We seek the biaxial strain in the (0001) plane at which InAu4Bi (R3) attains a mean nearest-neighbour distance of 2.820 Å to within 0.002 Å, determining it through PBEsol calculations in GPAW. Because runs can be performed only at -4.5, -3, -1.5 and 0 %, the discussion that follows is confined to these settings.

At 0 %, the initial calculation yields 2.866 Å.
The result so far was too high, and since stretching a crystal usually moves its atoms apart, the next run used -3 %, which gave 2.840 Å.
Linear estimation from the two most recent results places the target near -5.3 %. The closest setting on offer is -4.5 %, where the result is 2.821 Å.
The result is therefore close enough to the target, and the search concluded after three runs.